**Selecting crystals of three elements by density**

The target is a density of 7.7 g/cm³, within 0.2 g/cm³, among 10 crystals of three elements. Each candidate is calculated in turn with PBE, using VASP. Below, the candidates appear with their mean atomic mass, which is known in advance.

| candidate | structure | mean atomic mass (u) |
|---|---|---|
| InSbO2 | Pmmm | 67.1 |
| Rb2ZrH4 | Cmmm | 38.0 |
| In2SbN3 | I4mm | 65.6 |
| Ge4Bi2O | C2/m | 103.5 |
| TaAu3P | P6_3/mmc | 160.6 |
| Mg5CdS6 | P2 | 35.5 |
| V3AlN4 | P4/mmm | 29.5 |
| Be2SeO2 | P3m1 | 25.8 |
| Nb2PdSe5 | P4/mmm | 85.9 |
| MgZn3O4 | P-43m | 35.6 |

In earlier results for crystals of three elements, crystals whose mean atomic mass is higher mostly had a higher density. The search follows this rule within the family. The first candidate is In2SbN3, with a density of 6.9 g/cm³. With the result too low, InSbO2 is chosen for its higher mean atomic mass of 67.1 u. It returns 6.3 g/cm³. With InSbO2, the result moves the wrong way, which shows that mean atomic mass alone does not decide the outcome. Since the result falls short of the target, Nb2PdSe5 follows, its mean atomic mass being higher at 85.9 u. The result is 7.7 g/cm³. The answer is Nb2PdSe5, whose result of 7.7 g/cm³ meets the target after three runs.